The runs below search 11 crystals that contain silver for one whose maximum zone-centre phonon frequency without LO shift is 600 cm⁻¹, allowing 20 cm⁻¹ either way. Each run covers one candidate and uses MACE-MPA-0 in MACE.

The following table shows the mean atomic mass of all candidates, known in advance.

| candidate | mean atomic mass (u) |
|---|---|
| CsRbAgAsCl6 (F-43m) | 61 |
| CuAgRhRu (F-43m) | 94 |
| ScInAg2O4 (P-3m1) | 55 |
| Nb3CoAgMo3 (R3) | 92 |
| AlCuAg (Imm2) | 66 |
| Ag3AsO4 (P-43n) | 58 |
| RbAg3O2 (P-3m1) | 74 |
| Cu5Ag (P4/mmm) | 71 |
| AgP2HO6 (R32) | 27 |
| SrAg4SnO4 (C2) | 70 |
| Cd2AgAu (Heusler) | 132 |

Among crystals that contain silver, earlier results suggest that the maximum zone-centre phonon frequency without LO shift mostly falls as the mean atomic mass rises. The search uses this to choose the next candidate. Cu5Ag is calculated first, with a result of 225 cm⁻¹. To bring the result up, the search picks a crystal with a lower mean atomic mass: AgP2HO6 (27 u). It gives 1187 cm⁻¹. A linear estimate from the last two results places the target near a mean atomic mass of 54 u. The closest remaining candidate is ScInAg2O4, at 55 u. It gives 588 cm⁻¹. With this result the search is complete. It took three runs in total.